**Finding the pressure that gives NaCNO (R3m) a chosen minimum direct gap**

Using PBEsol in VASP, we look for the pressure that brings the minimum direct gap of NaCNO (R3m) to 4.672 eV, within 0.010 eV. Any answer must be taken from the settings that can actually be run, which are 0, 4, 8 and 12 GPa.

We start at 0 GPa, which gives 4.563 eV. With the first run at the end of the available range and its result too low, the search can only move one way. Next is 8 GPa, which gives 4.726 eV. A linear estimate from the last two runs gives about 5.3 GPa. The nearest setting we can use is 4 GPa, and it yields 4.672 eV. That is within the tolerance, and the search is complete.